Selection of a crystal by formation energy from crystals that contain barium

The target was a formation energy of -3.05 eV/atom, within 0.10 eV/atom, among 11 crystals that contain barium. Calculations used r2SCAN in VASP 6.6.1, one candidate at a time. Values of mean nearest-neighbour distance for all candidates were available from earlier calculations and are tabulated below.

| candidate | mean nearest-neighbour distance (Å) |
|---|---|
| BaSrPb6 (Fm-3m) | 3.576 |
| Ba2HfPbO6 (P4/mmm) | 2.265 |
| Ba2MgWO6 (Fm-3m) | 2.144 |
| Ba2ScNbO6 (Amm2) | 2.138 |
| Ba2AuSbSe4 (Pmmm) | 2.966 |
| BaSrHf2O6 (Fm-3m) | 2.239 |
| BaSrNb2O6 (Fm-3m) | 2.204 |
| BaMgBr2F2 (Cm) | 2.318 |
| BaNaZrBiO6 (P4/nmm) | 2.238 |
| BaPb5 (P6/mmm) | 3.330 |
| BaTiTe3 (P3m1) | 2.967 |

The choice of candidates followed a trend seen in earlier results for crystals that contain barium: where the mean nearest-neighbour distance was larger, the formation energy was mostly higher as well.

The search began with BaSrPb6, which gave -0.46 eV/atom. Too high. A smaller mean nearest-neighbour distance was sought, and BaMgBr2F2, at 2.318 Å, gave -3.10 eV/atom. This was the crystal sought, and the search for -3.05 eV/atom ended after two runs.